This brief searches 12 crystals of space group Pm for a formation energy of -2.653 eV/atom within 0.090 eV/atom. Candidates are calculated one by one with r2SCAN+D3(BJ)-ATM in the unnamed plane-wave code.

Below is the mean nearest-neighbour distance of each candidate, taken from earlier calculations.

\begin{tabular}{lr}
\hline
candidate & mean nearest-neighbour distance (Å) \\
\hline
GaIn3Sb2AsP & 2.5568 \\
As2SeSBrCl & 2.4814 \\
Si2GeSnO8 & 1.8249 \\
TiSnSe2S2 & 2.5137 \\
Cd2Bi2BrClO4 & 2.2621 \\
HfSi2GeO8 & 1.8291 \\
W4Te3Se5 & 2.5776 \\
ZrTiSe3S3 & 2.3868 \\
ZrSi2GeO8 & 1.8307 \\
Sn4Se7S & 2.6755 \\
Zr4S5O3 & 2.2826 \\
Al3GaSb2AsP & 2.4646 \\
\hline
\end{tabular}

For crystals of space group Pm, earlier data link a larger mean nearest-neighbour distance to a higher formation energy in most cases, and this steers the selection.

Starting with Sn4Se7S, the calculated formation energy is -0.454 eV/atom. The last result is too high, so a crystal with a smaller mean nearest-neighbour distance comes next: ZrSi2GeO8, at 1.8307 Å. It gives -2.713 eV/atom. Close enough to -2.653 eV/atom, so this crystal is the one looked for.